The question was at which strain along [001] under uniaxial stress the uniaxial stress of InAs (zinc blende) reaches 0.903 GPa, within 0.080 GPa. It was answered by calculations with PBE+D3 in Quantum ESPRESSO 7.5. Only -2, -1, +1 and +2 % are available as settings for these runs.

The search was started at −1 %, where −0.371 GPa was obtained. Because the result so far was too low and more stretching needs more tensile stress, +2 % was chosen next. It gave 0.910 GPa. This agrees with the target of 0.903 GPa within the tolerance. In total, two runs were made. Exactly 0.903 GPa would be obtained at about +1.98 %, as estimated by interpolation between the runs.